We ask at which share of Ca replaced by La the lattice parameter a of Ca (fcc) reaches 5.3731 Å, within 0.0100 Å. PBEsol calculations in SIESTA answer this. Calculations are available only at 0, 25, 75 and 100 %.

The search begins at 75 %, with a result of 5.2116 Å.

This falls short of the target. A single run gives no direction. At 100 %, the result is 5.1609 Å.

The direction was wrong. So we turn back and run at 25 %. It gives 5.3738 Å.

The target is reached within the tolerance. In total, three runs were made.

An interpolation between the runs places exactly 5.3731 Å at about 25.2 %.